# Finding the biaxial strain in its plane that gives MoS2 (single layer) the wanted band gap

For MoS2 (single layer), the aim was to find the biaxial strain in its plane at which the band gap reaches 1.39 eV, to within 0.04 eV. The calculations were made with PBEsol in FLEUR MaX-R8.1. Only the settings 0, +1, +2 and +4 % can be run, and no values in between.

I began at 0 %, which gave 1.81 eV. With the extreme setting of the first run giving too high a result, every remaining candidate lay on a single side of it. Of these, +1 % was tried next, and the calculation returned 1.64 eV. The last two runs, joined by a straight line, suggest about +2.5 %. At +2 %, the nearest setting available, the result was 1.40 eV. As this is within the tolerance, no further runs were needed. The search took three runs in total.